For ZnCdTe2 (I-42d), the share of Zn replaced by Hg is varied until the calculated band gap equals 0.883 eV within 0.040 eV. All runs use PBEsol in Quantum ESPRESSO. Calculations are available only at the settings 0, 25, 50 and 100 %.

The first run, at 100 %, gives 0.000 eV. The result of the first run, made at an end of the range, is too low. Only settings on one side are left, and 25 % comes next, giving 0.591 eV. A further step in the same direction is needed, as the target was not yet reached. At 0 %, the result is 0.889 eV. The result falls within the tolerance, which ends the search after three runs.